The goal is a crystal with a minimum direct gap of 0.9 eV, within 0.1 eV, from a pool of 11 crystals that contain tantalum. Calculations with PBEsol, run in GPAW, check the candidates one by one. Earlier calculations give the formation energy of each candidate, as listed below.

```
candidate           formation energy (eV/atom)
Ta2O5 (Pbam)                           -2.7487
TaNb2AsO10 (Pm)                        -2.2641
LuTaO4 (C2/c)                          -3.2653
LuTa3O9 (Pnma)                         -3.0403
LaTa2AgO7 (P4/mmm)                     -2.5401
TaInO4 (P-4m2)                         -2.2911
TaNb2BiO10 (P-4)                       -2.1498
ScTaPb2O6 (Fm-3m)                      -2.3914
Ta3Al3N8 (Pm)                          -1.0799
TaVO5 (P2_1/m)                         -2.5304
TaNb2AsO10 (P4mm)                      -2.1912
```

Earlier results for crystals that contain tantalum show that those with a higher formation energy mostly have a smaller minimum direct gap. This guides the choice of the next candidate.

1. The first candidate is Ta2O5, with a minimum direct gap of 2.9 eV.
2. That is too high, so the next candidate should have a higher formation energy: TaNb2BiO10, at -2.1498 eV/atom. It gives 0.9 eV.

The value lies within the tolerance, which makes this crystal the answer to the search.